Finding the right biaxial strain in the (0001) plane for the volume per atom of CsMgCl3 (P6_3/mmc)

For CsMgCl3 (P6_3/mmc), we want a volume per atom of 27.6 Å³ (within 0.1 Å³) and ask which biaxial strain in the (0001) plane gives it. Calculations with PBE in VASP were used to find out. Only the settings -4.5, -3, -1.5 and 0 % were possible for the runs.

The run at 0 % comes out at 30.1 Å³. Our current value is too high. From physics we expect that stretching a crystal usually gives it more volume. Following that, we chose −3 %, and it gave 28.4 Å³. The linear estimate from the last two runs is about −4.4 %. We used −4.5 %, the nearest available setting, which gives 27.6 Å³. That lies within the tolerance of the target, so no more runs are needed.